### Finding a crystal of the right band gap among crystals that contain tin

We search 12 crystals that contain tin for a band gap of 3.1 eV, within 0.2 eV, calculating one candidate at a time with DD-RSH-CAM in VASP. The calculations use crystal structures that had already been relaxed with another method, HSE06. For each candidate, the mean atomic mass is known in advance, as the following table shows.

| candidate | structure | mean atomic mass (u) |
|---|---|---|
| Li8SnPbO8 | Amm2 | 28.3 |
| SnSeS | I2_12_12_1 | 76.6 |
| Si3SnO8 | P3 | 27.6 |
| Si5SnN8 | Pm | 26.5 |
| SnO2 | rutile | 50.2 |
| SnSiO4 | P6_3 | 35.1 |
| Sr2SnO4 | I4/mmm | 51.1 |
| SnS2 | I-42d | 60.9 |
| Ca2SnO4 | I4/mmm | 37.6 |
| SnPb3O4 | I4mm | 100.5 |
| SnO2 | I-42d | 50.2 |
| SnSe2 | I-42d | 92.2 |

For crystals that contain tin, earlier results indicate that the mean atomic mass and the band gap mostly move in opposite directions, with a higher mean atomic mass going with a smaller band gap. We let this guide the search. SnSiO4 is calculated first, and its band gap is 8.2 eV. Since the result is above the target, we turn to a crystal with a higher mean atomic mass, namely SnSe2 (92.2 u). It gives 2.6 eV. As this falls short, the next choice is SnSeS, whose mean atomic mass of 76.6 u is lower, and its result is 3.1 eV. The search is thus finished after three runs, since this crystal is the one we set out to find.